We have 12 crystals that contain oxygen. We want one whose mean nearest-neighbour distance is 2.28 Å, give or take 0.02 Å. The mean nearest-neighbour distance comes from vdW-DF2 calculations in SIESTA 5.4.2, one crystal after another. For every candidate, we already know the mean atomic mass:

| candidate | structure | mean atomic mass (u) |
|---|---|---|
| SrHfO3 | cubic perovskite | 62.8 |
| NaH2IO2 | Cmcm | 30.7 |
| LiTaO3 | R-3c | 47.2 |
| Hf8O13 | R-3 | 77.9 |
| AuO2 | Fd-3m | 76.3 |
| In2Si2O7 | C2/m | 36.2 |
| Ca2ZnCdO4 | P-42m | 40.2 |
| WMoO6 | Amm2 | 47.0 |
| Si2GeSnO8 | C2 | 31.3 |
| KBrO3 | P2_1/m | 33.4 |
| SrZrO3 | Cm | 45.4 |
| NaIO2F2 | Cmcm | 36.6 |

Earlier results for crystals that contain oxygen give a useful rule. A higher mean atomic mass mostly comes with a larger mean nearest-neighbour distance. So the mean atomic mass guides the choice.

The search begins with SrZrO3, which gives 2.16 Å. Below the target. Next candidate: SrHfO3, with a higher mean atomic mass of 62.8 u. Result: 2.27 Å. This crystal meets the target of 2.28 Å. The search ends after two runs.